The question is which of 13 arsenic-doped crystals has a substitution energy of 1.74 eV, within 0.20 eV. The substitution energy is calculated with PBEsol in the unnamed code, one candidate at a time.

The change in volume per atom of every candidate is available from previous calculations, listed below.

```
candidate  crystal structure                                                                defect  change in volume (%)
Pb2TeSe                  P-1                                            As-doped, cell of 32 atoms                 -0.77
MnHg2S3                I-4m2                                            As-doped, cell of 24 atoms                 -0.12
Hf2Ni2Si3               Cmcm                                            As-doped, cell of 28 atoms                  0.68
Si2Ge                  P-3m1  As-doped, −1.2% biaxial strain in the (0001) plane, cell of 54 atoms                  0.31
Ca3SiO5                  R3m                                            As-doped, cell of 27 atoms                  7.28
CdO                rock salt                                            As-doped, cell of 32 atoms                  4.32
NiPdGe                P4/nmm                                            As-doped, cell of 24 atoms                  0.45
Cd4SeS3                 R-3m                                            As-doped, cell of 32 atoms                  0.69
Pb3O4                   Pbam                                            As-doped, cell of 28 atoms                 -3.28
V3Ge                   Pm-3n                                            As-doped, cell of 32 atoms                 -0.23
Pb3SeS2               I4/mmm                                            As-doped, cell of 30 atoms                 -0.22
IrO2                P4_2/mnm                                            As-doped, cell of 24 atoms                  5.54
GaN                 wurtzite                                            As-doped, cell of 36 atoms                  1.56
```

What helps in picking candidates is that, for arsenic-doped crystals, earlier results mostly pair a larger change in volume per atom with a higher substitution energy.

Starting with As-doped V3Ge, the result is -0.54 eV. Too low. A larger change in volume per atom should help, so As-doped GaN is next, with a change in volume per atom of 1.56 %, and it gives 3.97 eV. Fitting a straight line to the last two results gives a change in volume per atom of about 0.67 %. The remaining candidate closest to that is As-doped Hf2Ni2Si3 (0.68 %), and it comes out at 0.85 eV. A linear estimate from the last two results suggests a change in volume per atom of about 0.93 %. Among those left, As-doped Cd4SeS3 is closest with 0.69 %. Its result is 1.93 eV. So this crystal is the one, found after four runs.